This search looks for the pressure at which the density of In2SbBr (P-6m2) equals 6.17 g/cm³, with a tolerance of 0.10 g/cm³. The calculations are done with PBE+D3(BJ) in VASP 6.6.1. Calculations are available only at 0, 1, 2, 3 and 4 GPa.

At 0 GPa, the starting point, the result is 4.39 g/cm³. The current result is too low, and pressure raises the density. This points to 1 GPa as the next setting. The run there gives 6.21 g/cm³. The target was 6.17 g/cm³. This result is within the tolerance, so no further run is needed.